We searched among 10 crystals that contain sulfur for one with an effective hole mass of 0.853 mₑ, within 0.020 mₑ, calculating the effective hole mass with PBE in GPAW for one candidate at a time. Prior to these calculations, the crystal structures were relaxed with r2SCAN+D3(BJ). For each candidate, the band gap obtained in earlier calculations is given in the table below.

| candidate | band gap (eV) |
|---|---|
| SiSnSe3S (P3m1) | 0.5 |
| ZrS2 (P6_3mc) | 0.9 |
| WS2 (R3m) | 1.0 |
| In4TeSe2S (Cm) | 0.5 |
| SnSeS (P3m1) | 0.8 |
| HfSeS (P3m1) | 0.8 |
| HfS2 (P6_3mc) | 1.1 |
| Zr2Sn2SeS7 (P3m1) | 0.3 |
| ZrPtSe2S2 (Pm) | 0.4 |
| HfS2 (CdI2 type) | 1.0 |

Since earlier results for crystals that contain sulfur show that a larger effective hole mass is mostly found where the band gap is larger, the search was directed accordingly.

1. The first candidate, ZrPtSe2S2, gives an effective hole mass of 0.702 mₑ.
2. The value falls short of the target, and we therefore selected SiSnSe3S, whose band gap of 0.5 eV is larger. Its calculation gives 0.533 mₑ.
3. The value for SiSnSe3S departs further from the target, against the expected trend, so the band gap evidently does not determine the outcome on its own. We nevertheless continued the search. As the value lies below the target, the search continued with ZrS2, which has a larger band gap of 0.9 eV and gives 0.861 mₑ.

This crystal is therefore the one sought, and the search ended after three runs.